## Searching among crystals of four elements for a target effective hole mass

Using PBEsol in Quantum ESPRESSO, we calculate the effective hole mass of 9 crystals of four elements one by one until a value of 2.565 mₑ, within 0.100 mₑ, is found.

For each candidate, the band gap from earlier calculations is given in the table below.

```
candidate,band gap (eV)
AlGa5As3P3 (Pmm2),1.2
CaLiGaP2 (I-4m2),0.4
CaLi2PbO4 (I-42m),1.6
Al4GaIn3O12 (R3),2.7
Mg3HgSeS3 (P3m1),1.2
Zn3HgSe2S2 (Amm2),0.7
Y2Sc2InN5 (C2/m),0.7
Mg2VBO6 (R3),3.0
Mg2ZnCdTe4 (Pm),1.2
```

Earlier results for crystals of four elements show a tendency for the effective hole mass to be larger when the band gap is larger. This is used to guide the selection. The first candidate is Zn3HgSe2S2, with an effective hole mass of 0.184 mₑ. Since the result is too low, the next candidate should have a larger band gap. We choose Al4GaIn3O12, with 2.7 eV, and obtain 2.618 mₑ. This crystal is therefore the one that was sought, and the search ends after two runs.